For Ga3InTe4 (P3m1), we look for the biaxial strain in the (0001) plane that brings the band gap to 0.34 eV, allowing a deviation of 0.02 eV, and we do so by running PBE+D3(BJ) calculations in GPAW 26.7.0. In answering this, we are restricted to the settings at which a run can be made, namely -1.6, -0.8, 0 and +1.6 %.

At 0 %, the first calculation gives a value of 0.22 eV.

We are below the target and need a second point to see which way to go. At -1.6 % the calculation gives 0.34 eV. The result therefore lies close enough to the target of 0.34 eV, and we stop after two runs.